Which of 11 crystals that contain indium has a volume per atom of 22.055 Å³, within 0.700 Å³? Calculations with r2SCAN in VASP are run for one candidate at a time.

For each candidate the mean atomic mass is known in advance, as listed below.

| candidate | mean atomic mass (u) |
|---|---|
| InAu4Sn2Sb (I4/mmm) | 157.7 |
| GaIn3Sb3P (Pmm2) | 101.3 |
| Ga2In3Tl3C6 (Pm) | 83.5 |
| GaInAg2O4 (P-3m1) | 58.0 |
| In2BSb3 (Imm2) | 101.0 |
| GaInS2 (R3m) | 62.2 |
| Ga3InN4 (Cm) | 47.5 |
| InPd6Pb (P4/mmm) | 120.1 |
| Sc6Al3InN10 (Amm2) | 30.3 |
| Ga3In5Sb5P3 (Pm) | 92.8 |
| Ga3InSbN3 (Cm) | 61.0 |

For crystals that contain indium, those with a higher mean atomic mass have mostly shown a larger volume per atom in earlier results. The choice of the next candidate follows this pattern.

First, Sc6Al3InN10 is examined. Its volume per atom is 10.773 Å³. The target lies above this value. The next crystal should have a higher mean atomic mass, and Ga3In5Sb5P3, at 92.8 u, is chosen. Its result is 29.127 Å³. A straight line through the last two results puts the target at a mean atomic mass of about 68.7 u. Of the remaining candidates, GaInS2 comes nearest, with 62.2 u. It gives 21.762 Å³. It meets the target of 22.055 Å³ within the tolerance. The search ends after three runs.